At which biaxial strain in the (001) plane does the band gap of Al2GaN3 (Cm) come to 2.844 eV, within 0.030 eV? Calculations with PBE in the unnamed plane-wave code give the answer. Calculations are available only at the following settings: 0, +1.2, +2.4 and +3.6 %.

We start at 0 %, which gives 3.184 eV. The first run was made at an extreme setting, and the result was above the target. Only one side of the range is left to try. With +2.4 % the value is 2.854 eV. With this result the target of 2.844 eV is met, and the search ends.